The question is at which biaxial strain in the (0001) plane the strain normal to the plane of Al2Ga2InN5 (R3m) reaches 0.9 %, within 0.1 %. Calculations with SevenNet-l3i5 in SevenNet 0.13.0 answer it. We can run calculations at the following settings only: -2, -1, +1 and +2 %.

The search starts at +1 %. The result is -0.5 %.

The last value was too low. It is known that a crystal that is stretched in a plane usually gets thinner across it. We therefore try -1 %. With this setting the result is 0.5 %.

A straight line through the last two runs reaches the target at about -1.8 %. The nearest available setting is -2 %. It gives 0.9 %.

That meets the target of 0.9 %. No further runs are needed.